# Volume per atom target across crystals of space group I-4m2

This search looks for a crystal among 14 crystals of space group I-4m2 whose volume per atom comes to 33.47 Å³, to within 0.30 Å³. Each is calculated in turn with PBE+D3(BJ) in VASP.

Mean atomic mass, already available, per candidate:

```
candidate    mean atomic mass (u)
Zr2AlPd3Cl2                  74.9
Au2BrCl                     127.3
SnBiSbS4                     82.5
InP                          72.9
GaIn2As2N                    77.2
Y2AlPd3I2                    97.2
Hf2AlPd3Cl2                  96.8
Ti2AlPd3Cl2                  64.1
Al2BAs3                      48.3
Cd2HgI3Br3                  116.2
SiSn2O2                      59.5
AlPd3Bi2I2                  127.3
GeSn2O2                      68.4
Al3SbAs2                     58.8
```

Among crystals of space group I-4m2, earlier results link a higher mean atomic mass to a larger volume per atom in most cases. The search uses this to pick the next candidate.

InP is run first and gives 25.60 Å³. Result too low. Next candidate Cd2HgI3Br3, mean atomic mass 116.2 u, higher than before. Result 33.38 Å³. This crystal is the one the search was looking for.